The task is to find which of 15 crystals that contain platinum has a transverse speed of sound of 1.96 km/s, within 0.03 km/s. The transverse speed of sound is calculated for one candidate at a time with EAM in LAMMPS 22 Jul 2025.

As a guide, the mean atomic mass of each candidate is tabulated below.

```json
[
  {"candidate": "Fe2CoPt (Pmm2)", "mean atomic mass (u)": 91.43},
  {"candidate": "FePt3 (Cu3Au type)", "mean atomic mass (u)": 160.27},
  {"candidate": "TiAlPt4 (F-43m)", "mean atomic mass (u)": 142.53},
  {"candidate": "Fe3CoNiPt (P3m1)", "mean atomic mass (u)": 80.04},
  {"candidate": "Co2NiCu4Pt (P4mm)", "mean atomic mass (u)": 78.23},
  {"candidate": "FeNi2Pt (Cmmm)", "mean atomic mass (u)": 92.08},
  {"candidate": "FeNi5Pt2 (P4/mmm)", "mean atomic mass (u)": 92.43},
  {"candidate": "Fe3Ni4Pt (P4/mmm)", "mean atomic mass (u)": 74.67},
  {"candidate": "FeCoNiPt (Pmm2)", "mean atomic mass (u)": 92.14},
  {"candidate": "CuAg6Pt7 (Amm2)", "mean atomic mass (u)": 148.31},
  {"candidate": "Al2Ni5Pt (R-3m)", "mean atomic mass (u)": 67.81},
  {"candidate": "Fe7PdPt8 (Cmmm)", "mean atomic mass (u)": 128.62},
  {"candidate": "FeCoNiPt (P4mm)", "mean atomic mass (u)": 92.14},
  {"candidate": "Fe2CoNi4Pt (Pmmm)", "mean atomic mass (u)": 75.06},
  {"candidate": "AlNi6Pt (P4/mmm)", "mean atomic mass (u)": 71.78}
]
```

In earlier work on crystals that contain platinum, crystals with a higher mean atomic mass have mostly shown a lower transverse speed of sound. The next candidate is chosen with this in mind. The first calculation, for Fe3Ni4Pt, yielded 2.26 km/s. The value lies above the target. The next calculation was for FeNi5Pt2, which has a higher mean atomic mass (92.43 u), and the result was 2.19 km/s. The straight line through the two latest results met the target at a mean atomic mass of about 150.78 u, and CuAg6Pt7, at 148.31 u, was the nearest candidate left. It gave 1.74 km/s. Drawing a straight line through the previous two results pointed to a mean atomic mass of about 120.99 u. Among those left, Fe7PdPt8 (128.62 u) was closest. Its result was 1.95 km/s. This identifies the crystal in question, and no further candidates were examined.